Crystal selection by volume per atom among crystals that contain hafnium

The question is which of 12 crystals that contain hafnium has a volume per atom equal to 15.241 Å³ to within 0.300 Å³. Candidates are calculated one after another with r2SCAN, using the unnamed plane-wave code.

The mean atomic mass of each candidate is already known and is listed below.

| candidate | structure | mean atomic mass (u) |
|---|---|---|
| BaSr2Hf3O9 | P-3m1 | 66 |
| Hf5Ge3 | P6_3/mcm | 139 |
| ZrHf2SnPb4O12 | Amm2 | 79 |
| ZrHf2SiO8 | Pmm2 | 50 |
| HfSiSn2O8 | Pm | 48 |
| HfTaSi | Ima2 | 129 |
| ZrHfS4 | I-4m2 | 66 |
| HfRu2Ge | P4/mmm | 113 |
| Hf5Nb2N7 | C2/m | 84 |
| HfTi5N6 | C2/m | 42 |
| HfTi7Si8 | Pm | 46 |
| ZrHfNb2N4 | I-4m2 | 64 |

The choice is guided by earlier results for crystals that contain hafnium: in these, the volume per atom is mostly larger where the mean atomic mass is higher.

1. The search begins with ZrHfS4, which gives 23.852 Å³.
2. Since the value exceeds the target, the search moves to a lower mean atomic mass. HfTi7Si8, at 46 u, gives 15.034 Å³.

HfTi7Si8 meets the target with 15.034 Å³. The search required two runs.